At what pressure is the lattice parameter c of HfSi2GeO8 (Pmmm) equal to 6.13 Å, within 0.01 Å? We answer with MACE-MPA-0+D3(BJ) runs in MACE. Runs are possible only at 0, 5, 10 and 20 GPa.

A first run at 0 GPa yields 6.29 Å. Because pressure usually shortens the lattice parameters, a result that is too high calls for 10 GPa next. It gives 6.20 Å. A linear estimate gives about 17.8 GPa. The nearest setting that can be run is 20 GPa. It gives 6.13 Å. This is within the tolerance, and the search stops here, after three runs.